One at a time, 14 crystals that contain carbon are calculated with PBE in Quantum ESPRESSO until one shows a minimum direct gap of 2.45 eV, within 0.20 eV. Prior to the calculations, PBEsol was used to relax the crystal structures. For every candidate the mean atomic mass is already known, as listed below.

| candidate | structure | mean atomic mass (u) |
|---|---|---|
| SiC3 | R3m | 16.03 |
| InBiC3N6 | R3c | 40.35 |
| NbInC2 | P6_3mc | 57.94 |
| CO2 | P6_322 | 14.67 |
| Si3GeC4 | P3m1 | 25.62 |
| Si7C | I-42m | 26.08 |
| SiC2O6 | C222 | 16.46 |
| CaSbCN | R3m | 46.96 |
| HfSiC2 | P6_3mc | 57.65 |
| TiSiC2 | P-4m2 | 24.99 |
| VInC2 | P6_3mc | 47.45 |
| SiC | P6_3/mmc | 20.05 |
| CaMgC2O6 | R-3 | 18.44 |
| HfSi5C6 | P3m1 | 32.58 |

Earlier results for crystals that contain carbon show that those with a higher mean atomic mass mostly have a smaller minimum direct gap, which guides the choice among these candidates.

The first candidate is Si7C, and its minimum direct gap comes out as 0.36 eV. That is too low, so a crystal with a lower mean atomic mass comes next: CO2, whose mean atomic mass is 14.67 u. It gives 5.91 eV. Taking a straight line through the last two results, a mean atomic mass of about 21.78 u should meet the target. This makes SiC, at 20.05 u, the next choice, and it gives 2.58 eV. The crystal thus meets the target within the tolerance, and the search ended.